We searched for the share of Cd replaced by Hg that brings the mean nearest-neighbour distance of ZnCd5Te3Se3 (Cm) to 2.6470 Å within 0.0006 Å, calculating each setting with PBEsol in VASP. The available runs are restricted to 0, 20, 60, 80 and 100 %, and intermediate settings were not computed.

The search began at 20 %, where the value is 2.6435 Å. As the result is too low and the direction is not yet known, a second run at 0 % followed, giving 2.6414 Å. The last two runs, joined by a straight line, suggest roughly 53 %, and the nearest setting we could use, 60 %, yields 2.6467 Å. The result falls within the tolerance, so no further runs are needed. In total the search took three runs.